For CdZnS2 (P-4m2), we vary the pressure until the density matches 4.646 g/cm³ within 0.006 g/cm³. All runs use PBEsol in VASP. The available settings are limited to 0, 0.5, 1 and 2 GPa.

The first run, at 0 GPa, gives 4.592 g/cm³. The current value is too low. Since pressure raises the density, the next run uses 1 GPa and gives 4.657 g/cm³.

The runs at 0 GPa and 1 GPa fall on either side of the target. We choose 0.5 GPa, between them, and find 4.625 g/cm³. Between 0.5 GPa and 1 GPa, two adjacent settings, the result passes the target of 4.646 g/cm³, but neither run lands within the tolerance. We report 1 GPa as the closest, with 4.657 g/cm³. Linear interpolation places the target at about 0.83 GPa.